### Tuning the density of ZrTiS4 (P-4m2) by pressure

The task is to find the pressure at which ZrTiS4 (P-4m2) has a density of 4.39 g/cm³, to within 0.03 g/cm³. The calculations use LDA in VASP 6.6.1. Only the settings 0, 4, 8, 12 and 16 GPa are available for runs.

Starting at 0 GPa gives 4.01 g/cm³. So far the result is too low. We know that pressure raises the density. This points to 8 GPa as the next setting, which gives 4.29 g/cm³. From the last two runs, a linear estimate gives roughly 10.9 GPa. The nearest setting is 12 GPa, with a result of 4.40 g/cm³. The deviation from the target of 4.39 g/cm³ is within the tolerance, so no further runs are needed.